The question is which of 12 crystals that contain manganese reaches a net spin moment per atom of 2.53 μB within 0.07 μB. Calculations with r2SCAN in VASP address one candidate at a time. The calculations use structures relaxed earlier with PBE. The table below lists the density of states near the Fermi level of every candidate, taken from earlier calculations.

```
candidate           DOS within 0.2 eV of the Fermi level (states/eV per atom)
TaMnMoP3 (R3)                                                           0.473
MnAlNi6 (P4/mmm)                                                        0.549
Gd2MnAlO6 (R-3)                                                         0.357
MnFe3Ni2Pd2 (P4mm)                                                      0.668
MnFe4Co3 (Cmm2)                                                         0.508
MnFe2Co (R3m)                                                           0.696
Mn2Ni3Pd3 (P-4m2)                                                       0.613
MnFe4Pd3Pt2 (Pm)                                                        0.601
Mn2Fe3Ni4Pd (P4mm)                                                      0.648
MnNi2Sb (Heusler)                                                       0.498
MnFePt2 (I-4m2)                                                         0.438
MgMn2Al4Ni (Pmmm)                                                       0.414
```

For crystals that contain manganese, earlier results indicate that densities of states near the Fermi level and net spin moments per atom mostly rise together. Candidates are chosen accordingly. The first candidate is MgMn2Al4Ni, with a net spin moment per atom of 0.72 μB. Below target. MnFe2Co, whose density of states near the Fermi level is higher at 0.696 states/eV per atom, gives 2.51 μB. This crystal matches the target of 2.53 μB. The search ends after two runs.